Screening crystals that contain lead for a target formation energy

Search among 16 crystals that contain lead for a formation energy of -0.80 eV/atom, within 0.10 eV/atom. Method: PBEsol in Quantum ESPRESSO, one candidate per run. Volume per atom from earlier calculations, by candidate:

```
candidate          structure  volume per atom (Å³)
PbI2                  rutile                  44.9
Ba2ZrPbO6             P4/mmm                  15.1
NaPb3             Cu3Au type                  28.4
HfAl2PbO6             P4/mmm                  10.1
CuPbTe2               P4/mmm                  26.8
PbGeO3      cubic perovskite                  11.3
Zr2TiPb3O9                Pm                  13.8
Zn3PbS4                Pm-3m                  18.3
K2SnPbF6              P4/mmm                  20.9
RhPbAsP                 P3m1                  23.2
ZrTiPb2O6               I4mm                  13.3
Cs2PbI3Cl3               R3m                  38.8
ZrTiPb2O6                 Cm                  13.6
ScPb3Se4               Pm-3m                  26.5
Sn2Pb3O7              I4/mmm                  14.5
SnPb4Se3S2              R-3m                  26.9
```

Earlier results for crystals that contain lead show that those with a larger volume per atom mostly have a higher formation energy. This guides the choice of candidates.

1. The search begins with K2SnPbF6, which gives -2.39 eV/atom.
2. Below target. Cs2PbI3Cl3, whose volume per atom is larger at 38.8 Å³, gives -1.21 eV/atom.
3. That is too low. Next comes a crystal with a larger volume per atom: PbI2, at 44.9 Å³. It gives -0.78 eV/atom.

This is the crystal that was sought. The search ends.